**Search among crystals of space group P-3m1 that contain carbon for a given mean nearest-neighbour distance**

Task: among 8 crystals of space group P-3m1 that contain carbon, find one with a mean nearest-neighbour distance of 2.268 Å ± 0.004 Å. Candidates are calculated one by one with PET-OMat-S in UPET.

Candidates and their mean atomic masses, known in advance:

```
candidate   mean atomic mass (u)
HfTa5C6                     96.3
Ta3Al2W3C4                  99.7
Ta5VC6                      85.6
Ti2TaC2N                    52.5
MgTl2C2                     91.4
Ti2Nb4C3                    55.9
Mn4Sn2CN                    60.4
LiInB2C2                    27.9
```

Previous results show that, for crystals of space group P-3m1 that contain carbon, the mean atomic masses and mean nearest-neighbour distances mostly rise together: a higher mean atomic mass goes with a larger mean nearest-neighbour distance. The choice was made accordingly. HfTa5C6 is calculated first: 2.243 Å. The value falls short of the target. A higher mean atomic mass is chosen, that of Ta3Al2W3C4 (99.7 u), giving 2.269 Å. This crystal is the one sought, and the search ends here.